**The biaxial strain in the (100) plane at which Nb2VWO8 (C2/m) reaches the wanted density**

We looked for the biaxial strain in the (100) plane that brings the density of Nb2VWO8 (C2/m) to 6.67 g/cm³, with a tolerance of 0.01 g/cm³, using PBE in the unnamed code. Our choice was restricted to the settings we could actually run, which were -0.8, 0, +0.8 and +1.6 %.

We started at 0 % and got 6.62 g/cm³.

Our current value is too low. From physics we expect that stretching a crystal usually lowers its density. Following that, we chose −0.8 %, and it gave 6.66 g/cm³. This meets the target of 6.67 g/cm³ within the tolerance, which ends the search.